The aim is to find, among 9 films with (11-20) faces, one with an electron affinity of 1.70 eV, within 0.10 eV. Candidates are calculated one at a time with PBE in CP2K.

Values of the band gap from earlier calculations are collected below for all candidates.

\begin{tabular}{lrrr}
\hline
candidate & crystal structure & film & band gap (eV) \\
\hline
SnPbSe2(11-20) & R-3m & 4.3 Å & 1.296 \\
KTiS2(11-20) & R-3m & 3.7 Å & 0.415 \\
LuYSe2F2(11-20) & R-3m & 6.1 Å & 1.895 \\
LuYO3(11-20) & P3m1 & 7.2 Å & 2.693 \\
K2BrCl(11-20) & R-3m & 9.2 Å & 3.949 \\
AlInP2(11-20) & R3m & 8.1 Å & 1.551 \\
LiNbS3(11-20) & R3c & 9.5 Å & 1.156 \\
Ga4InAs5(11-20) & R3m & 6.2 Å & 0.423 \\
Al2PN(11-20) & P3m1 & 5.2 Å & 1.433 \\
\hline
\end{tabular}

Earlier results for films with (11-20) faces show that those with a larger band gap mostly have a smaller electron affinity, and this guides the choice.

The search begins with KTiS2(11-20), which gives 3.02 eV. Too high. Next comes Al2PN(11-20), whose band gap is larger at 1.433 eV, and it gives 4.10 eV. Al2PN(11-20) moved the result away from the target. Band gap is evidently not the only factor, and the search continues. Since the result is too high, K2BrCl(11-20) is chosen for its larger band gap (3.949 eV). It gives 1.71 eV. This is within the tolerance of the target, so this crystal is the one sought.